**Identifying a crystal with a required effective electron mass among crystals that contain cadmium**

We sought, among 11 crystals that contain cadmium, a crystal with an effective electron mass of 0.234 mₑ, within 0.009 mₑ. The effective electron mass was calculated for one candidate at a time with r2SCAN in the unnamed code.

For reference, the values of band gap obtained in earlier calculations are summarised below for all candidates.

| candidate | structure | band gap (eV) |
|---|---|---|
| Zn2Cd2SeS3 | R3m | 1.624 |
| K2ZnCdP2 | P-6m2 | 0.576 |
| Mg2CdHg3O6 | C2/m | 1.833 |
| Cd6Te3SeS2 | P31m | 0.549 |
| Mg2CdHg2Te5 | C222_1 | 1.021 |
| ZnCd8Hg3Se10S2 | P1 | 0.669 |
| ZnCd2Te3 | Imm2 | 1.280 |
| ZnCdSb2O7 | Imma | 1.526 |
| Mg4CdHg5Te10 | C2 | 0.840 |
| MgZn2CdTe4 | P-4m2 | 1.711 |
| TiCdN2 | P3m1 | 0.977 |

Among crystals that contain cadmium, a larger band gap has in earlier results mostly gone with a larger effective electron mass. The selection of candidates was guided accordingly.

1. The calculation for Mg4CdHg5Te10, the first candidate, gives 0.086 mₑ.
2. As the result falls short of the target, we turned to ZnCdSb2O7, whose band gap is larger (1.526 eV). The calculated value is 0.231 mₑ.

This is the crystal sought, identified after two runs.